## Selecting a crystal from crystals that contain nitrogen by its density

I search 17 crystals that contain nitrogen for a density of 3.36 g/cm³, within 0.20 g/cm³, calculating each candidate in turn with PBE in Quantum ESPRESSO.

The table below lists the mean atomic mass of each candidate, which is already known.

| candidate | structure | mean atomic mass (u) |
|---|---|---|
| Y3Sc3GaN7 | R3m | 40.67 |
| Sc3GaN4 | I4/mmm | 32.58 |
| Al3AsN2 | Cmc2_1 | 30.65 |
| TaCuN2 | R-3m | 68.13 |
| TaBiN2Cl2 | Cmmm | 81.47 |
| Al2In2Sb3N | Cmm2 | 82.86 |
| Ba2ScVN4 | P4mm | 53.32 |
| Ta2NbVN4 | P3m1 | 70.22 |
| Zr2HfN3 | Immm | 67.16 |
| Ti2Ta2CN | Pm | 80.61 |
| Al2GaInN4 | P3m1 | 36.82 |
| YBe2BrN2 | P-6m2 | 35.81 |
| Na2PbPN | P4/mmm | 59.63 |
| V3Ga3N8 | P-6 | 33.86 |
| YGaInN3 | Cc | 52.58 |
| ZrHfNbN3 | P-3m1 | 67.44 |
| ScAl3N4 | Pm | 22.74 |

I choose the next candidate using a trend seen earlier for crystals that contain nitrogen: where the mean atomic mass is higher, the density is mostly higher as well.

I start with TaCuN2, which gives 9.00 g/cm³. Too high, so I move to a lower mean atomic mass and pick Al3AsN2 (30.65 u). The result is 3.70 g/cm³. That is too high, so I take a crystal with a lower mean atomic mass next: ScAl3N4, whose mean atomic mass is 22.74 u. It gives 3.26 g/cm³. The result lies within the tolerance, so this crystal is the one sought.